At which shear strain between [001] and [110] does the mean nearest-neighbour distance of CaF2 (fluorite) reach 2.3280 Å, within 0.0030 Å? We answer this with PBEsol calculations in the unnamed code. We can run calculations at 0, +2.25, +4.5 and +6.75 %, and at no other settings.

Our first run is at 0 % and gives 2.3472 Å. With the first run already at an end of the range and its value too high, there was just one direction left to go. Moving that way to +2.25 % gave 2.3292 Å. With the result inside the tolerance around the target of 2.3280 Å, the search is complete.